The question is which of 12 crystals of space group C2 has a density of 4.719 g/cm³, within 0.300 g/cm³. The density is calculated with r2SCAN in the unnamed code, one candidate at a time.

For each candidate the mean atomic mass is already available:

```
candidate,mean atomic mass (u)
ZrTiSi3Ge,49.3
MgGa2Te2Se2,82.4
Ti2NiSi2Ge,47.2
Hf3TaSiGe,136.2
TiNiSi2Ge2,51.3
Y2Sc3AlN6,35.3
TiSi2GeO8,25.4
SiC3O8,16.0
ScPSe2S2,49.7
Ag5Sn,109.7
Sn2CO6,38.4
CoPd5C2,76.9
```

Earlier results for crystals of space group C2 show that those with a higher mean atomic mass mostly have a higher density. That is a useful guide when choosing the next candidate.

Starting with Ti2NiSi2Ge, the result is 5.541 g/cm³. That is too high, so the next candidate should have a lower mean atomic mass: Sn2CO6, with 38.4 u. It gives 5.327 g/cm³. We are above the target, so I chose Y2Sc3AlN6, which has a lower mean atomic mass (35.3 u). The calculation gives 4.837 g/cm³. So this crystal is the one, found after three runs.